Mean nearest-neighbour distance of crystals that contain oxygen: locating a target value

Which of the 8 crystals that contain oxygen has a mean nearest-neighbour distance of 1.983 Å, within 0.009 Å, is found by calculating candidates in turn with MS2 in VASP.

The candidates, with their known mean atomic mass:

| candidate | structure | mean atomic mass (u) |
|---|---|---|
| Sr2HfRuO6 | P4/mmm | 55.08 |
| TaInO4 | P2/c | 59.96 |
| TaInSn2O6 | P4/mmm | 62.92 |
| Nb4N2O | P-6m2 | 59.38 |
| PbZrO3 | cubic perovskite | 69.28 |
| Mg2GeO4 | spinel | 26.46 |
| InGaZnO4 | R3m | 44.85 |
| ZrHfTi2O8 | P422 | 41.12 |

The choice is guided by earlier results for crystals that contain oxygen: in these, a higher mean atomic mass mostly comes with a larger mean nearest-neighbour distance. We start with Mg2GeO4. The result is 1.879 Å. Too low, so a higher mean atomic mass is chosen: ZrHfTi2O8, at 41.12 u. Result: 1.933 Å. A straight line through the last two results puts the target at a mean atomic mass of about 54.69 u. Of the remaining candidates, Sr2HfRuO6 comes nearest (55.08 u). It gives 2.156 Å. The linear estimate from the last two results is a mean atomic mass of about 44.25 u. The closest remaining candidate is InGaZnO4, at 44.85 u, which gives 1.980 Å. The tolerance is met, and the search ends with this crystal.